# Finding a wanted Young's modulus among crystals of space group P-43m

This section looks for a Young's modulus of 45.16 GPa among 8 crystals of space group P-43m, with a tolerance of 7.00 GPa. Calculations use PET-OMAD-S in UPET and are done one by one.

The volume per atom of each candidate is known from earlier calculations:

| candidate | volume per atom (Å³) |
|---|---|
| Al4Sb3As | 27.48 |
| Ga4PN3 | 13.34 |
| In4Sb3P | 32.06 |
| InB3P4 | 14.62 |
| Mg4Ag4BiSb3 | 23.00 |
| ZrHf3Ni4Sn4 | 18.45 |
| AlB3P4 | 13.68 |
| GaB3P4 | 13.48 |

Earlier results for crystals of space group P-43m show that those with a larger volume per atom mostly have a lower Young's modulus. This guides the choice.

The first candidate is GaB3P4. Its Young's modulus comes out at 232.70 GPa. The value is above the target, so we pick a larger volume per atom. In4Sb3P has 32.06 Å³ and gives 52.00 GPa. That is within the tolerance, so this crystal is the one sought. The search took two runs.